## Which thickness of a film with (100) faces gives IrSbS (Pmn2_1) the surface energy we want

Take IrSbS (Pmn2_1). Which thickness of a film with (100) faces gives it a surface energy of 1.04 J/m², to within 0.03 J/m²? We'll find out by running PET-MAD-S 1.6 in UPET 0.3.1. Runs are possible at 3.8, 5.8, 7.7 and 9.6 Å. That's the full list.

The first run is at 5.8 Å, and it gives 1.56 J/m². The value is too high. To see which way it moves, we need a second run. At 9.6 Å it's 1.58 J/m². Wrong direction. We turn around and try 3.8 Å. Result: 1.04 J/m². Close enough to 1.04 J/m². We can stop.